Calculations at the modified Tersoff level with LAMMPS 22 Jul 2025 were used to find the strain along [1-100] under uniaxial stress for which the mean nearest-neighbour distance of Si (P6_3/mmc) equals 2.3470 Å to within 0.0006 Å. No runs are possible at settings other than -1, -0.5, 0, +0.5 and +1 %.

The search was started at +1 %, where 2.3531 Å was found. The value obtained so far was too high. Since stretching a crystal usually moves its atoms apart, the search moved to 0 %, which gave 2.3528 Å. Since the previous change was insufficient though correct in direction, the next run was made further on, at -0.5 %, yielding 2.3471 Å. The deviation from the target of 2.3470 Å is smaller than the tolerance, and the search was stopped at this point.